# Exercise: screening crystals that contain aluminium by band gap

Problem: among 11 crystals that contain aluminium, find one with a band gap within 0.10 eV of 1.50 eV. Method: revTPSS, in VASP 6.6.1, calculating one candidate after another.

The following table gives the known mean atomic mass of each candidate.

<table>
<tr><th>candidate</th><th>structure</th><th>mean atomic mass (u)</th></tr>
<tr><td>LuAlGa2O6</td><td>R3</td><td>43.7</td></tr>
<tr><td>Ti3Al3Ru2</td><td>Pmm2</td><td>53.3</td></tr>
<tr><td>AlInP2</td><td>P3m1</td><td>50.9</td></tr>
<tr><td>Al4NiPtRu2</td><td>R-3m</td><td>70.5</td></tr>
<tr><td>TiTaAl9Ni</td><td>Fmm2</td><td>44.2</td></tr>
<tr><td>AlN</td><td>NiAs type</td><td>20.5</td></tr>
<tr><td>AlSb</td><td>wurtzite</td><td>74.4</td></tr>
<tr><td>Al4AsP3</td><td>Amm2</td><td>34.5</td></tr>
<tr><td>ScAlO3</td><td>cubic perovskite</td><td>24.0</td></tr>
<tr><td>ZrAl3</td><td>Cu3Au type</td><td>43.0</td></tr>
<tr><td>Nb2AlC</td><td>P6_3/mmc</td><td>56.2</td></tr>
</table>

Among crystals that contain aluminium, a higher mean atomic mass mostly goes with a smaller band gap, according to earlier results. This helps us choose the next candidate. Starting with TiTaAl9Ni, we find a band gap of 0.00 eV. This is too low, so we turn to a crystal with a lower mean atomic mass: ScAlO3, with 24.0 u. It gives 1.53 eV. After two runs, ScAlO3 reaches 1.53 eV, which meets the target.